### Search for the biaxial strain in the (110) plane that gives InP (zinc blende) a target maximum zone-centre phonon frequency without LO shift

At which biaxial strain in the (110) plane does the maximum zone-centre phonon frequency without LO shift of InP (zinc blende) come to 300 cm⁻¹, within 1 cm⁻¹? Calculations with HSE06, run in the unnamed code, are used to answer this. Calculations are possible at -2, -1, 0, +1 and +2 % and at no other setting.

The first run is made at +2 %. Result: 293 cm⁻¹. The result from the first run, made at one end of the settings, is too low. The search is thus confined to one side, and 0 % follows. The value obtained is 300 cm⁻¹. This is close enough to the target. The search was completed in two runs.